Using r2SCAN in the unnamed code, runs at several settings of pressure are made until the density of LuYAl2O6 (I-42m) lies within 0.030 g/cm³ of 7.352 g/cm³. Runs can be done only at 0, 5, 10, 15 and 20 GPa.

A first calculation at 0 GPa yields 6.928 g/cm³.

So far the result is too low, and pressure raises the density. This points to 5 GPa as the next setting. It gives 7.082 g/cm³.

By a linear estimate from the last two runs, the target lies near 13.8 GPa. The closest setting available, 15 GPa, gives 7.362 g/cm³.

That result is close enough to the target of 7.352 g/cm³, and the search stops after three runs.